The question is which of 11 films with (110) faces has an ionisation energy of 5.02 eV, within 0.09 eV. Candidates were calculated one after another with r2SCAN using VASP. The geometries were taken from an earlier relaxation with PBEsol. The candidates are listed below together with their band gap, as determined in earlier calculations.

```json
[
  {"candidate": "CsRbPt3S4(110)", "crystal structure": "Fmm2", "film": "5.5 Å", "band gap (eV)": 0.43},
  {"candidate": "GaSb(110)", "crystal structure": "zinc blende", "film": "13.0 Å", "band gap (eV)": 0.65},
  {"candidate": "CaSO4(110)", "crystal structure": "F-43m", "film": "9.0 Å", "band gap (eV)": 4.86},
  {"candidate": "CsTlICl(110)", "crystal structure": "P4mm", "film": "13.7 Å", "band gap (eV)": 3.34},
  {"candidate": "MgGeAs2(110)", "crystal structure": "I-42d", "film": "8.4 Å", "band gap (eV)": 1.05},
  {"candidate": "GaAs(110)", "crystal structure": "zinc blende", "film": "8.0 Å", "band gap (eV)": 1.25},
  {"candidate": "Al2SbAs(110)", "crystal structure": "–", "film": "8 Å, Sb at the surface", "band gap (eV)": 0.74},
  {"candidate": "Lu2Si2O7(110)", "crystal structure": "C2/m", "film": "15.9 Å", "band gap (eV)": 4.71},
  {"candidate": "TiO2(110)", "crystal structure": "I4_1/amd", "film": "6.7 Å", "band gap (eV)": 2.58},
  {"candidate": "Ti3Sn3Te2S10(110)", "crystal structure": "–", "film": "8 Å, Te at the surface", "band gap (eV)": 0.26},
  {"candidate": "GaCuTe2(110)", "crystal structure": "I-42d", "film": "8.5 Å", "band gap (eV)": 1.03}
]
```

Earlier results for films with (110) faces show that those with a larger band gap mostly have a higher ionisation energy. This relation was used to guide the choice of candidates. The calculation for CsRbPt3S4(110), taken first, gave 3.44 eV. As the value fell short of the target, CsTlICl(110), whose band gap is larger at 3.34 eV, was calculated next and gave 5.05 eV. With this, the sought crystal was found after two runs in total.